Goal: a mean nearest-neighbour distance of 1.9083 Å for TiV3O8 (P2/m), within 0.0010 Å, by tuning the pressure. Calculations: r2SCAN in VASP 6.6.1. My runs have to be done at one of 0, 5, 10 and 15 GPa.

Run 1 at 10 GPa: 1.8874 Å. The current value is too low, and pressure usually brings the atoms closer together. That points me to 0 GPa, which came out at 1.9076 Å. This is within tolerance, so the search ends after two runs.